### Search of crystals that contain zirconium for a target shear modulus

Among 15 crystals that contain zirconium, one with a shear modulus of 35 GPa, within 5 GPa, is sought. Calculations use PET-OMAD-S in UPET, one candidate per run. Known volumes per atom of the candidates, from earlier calculations, are as follows.

| candidate | structure | volume per atom (Å³) |
|---|---|---|
| ZrSiCN | P4/mmm | 11.00 |
| ZrTiSiGe | Pm | 16.40 |
| ZrTaSi4 | F222 | 15.18 |
| Zr4CuAg | C2/m | 19.68 |
| ZrTiSi | Cmcm | 17.37 |
| ZrSi4GeN8 | C2/m | 9.49 |
| ZrHf2TiSi4 | Pm | 16.35 |
| Zr2HfTiSi8 | Amm2 | 15.63 |
| ZrSn3O8 | R-3 | 11.27 |
| ZrTiGe2 | P-6m2 | 18.39 |
| ZrTi3Si2Ge2 | Pm | 15.78 |
| ZrTiN2 | P-6m2 | 10.52 |
| Zr3HfC2N2 | Cm | 12.14 |
| ZrHfRu2Sb2 | R3m | 20.36 |
| MgZrGaRu | F-43m | 16.55 |

For crystals that contain zirconium, earlier results show that those with a larger volume per atom mostly have a lower shear modulus. The next candidate is chosen on this basis. The first candidate is ZrTaSi4, with a shear modulus of 106 GPa. To bring the value down, a crystal with a larger volume per atom is taken: ZrHfRu2Sb2, at 20.36 Å³. Its result is 26 GPa. Joining the last two results by a straight line gives a volume per atom of roughly 19.78 Å³ for the target. The closest candidate left is Zr4CuAg, with 19.68 Å³. It gives 35 GPa. This is the crystal sought, and the search ends.